The question in this part is which of 10 films with (001) faces has a surface energy of 0.73 J/m², within 0.05 J/m², where the surface energy is calculated for one candidate at a time with PBE in Quantum ESPRESSO. The following table summarises the mean nearest-neighbour distance of each candidate as known from earlier calculations.

| candidate | crystal structure | film | mean nearest-neighbour distance (Å) |
|---|---|---|---|
| Ti2O3(001) | Pnma | 4.1 Å | 1.89 |
| Sc4InN5(001) | I4/m | 6.8 Å | 2.21 |
| W2MoSi6(001) | C222 | 6.6 Å | 2.54 |
| Ca2Ag7(001) | Cmcm | 7.1 Å | 2.94 |
| Sc2AlN3(001) | Immm | 4.6 Å | 2.10 |
| Ti2NbN3(001) | I4/mmm | 12.9 Å | 2.09 |
| HfP(001) | rock salt | 15.7 Å | 2.56 |
| Hf2TaC3(001) | I4/mmm | 13.7 Å | 2.22 |
| LaAs(001) | rock salt | 12.4 Å | 3.04 |
| ZrSnO4(001) | I4_1/amd | 5.2 Å | 2.04 |

For films with (001) faces, earlier results indicate that a larger mean nearest-neighbour distance usually goes together with a lower surface energy. This helped in deciding which candidate to try. The first calculation was done for Sc4InN5(001), and the result is 1.07 J/m². Because the last result is too high, W2MoSi6(001) was taken next, as its mean nearest-neighbour distance of 2.54 Å is larger, and the calculation gives 2.06 J/m². Contrary to the rule of thumb, the result for W2MoSi6(001) went away from the target, showing that the mean nearest-neighbour distance is not all that counts, and so the search carries on. Since the result is too high, I chose a crystal with a larger mean nearest-neighbour distance next, namely LaAs(001) (3.04 Å), and it gives 0.56 J/m². The last two results give a straight line that reaches the target at a mean nearest-neighbour distance of roughly 2.98 Å, and Ca2Ag7(001), whose mean nearest-neighbour distance of 2.94 Å is nearest among those left, gives 0.72 J/m². Since this result lies within the tolerance, this crystal is the one being looked for, and the search was complete after four runs.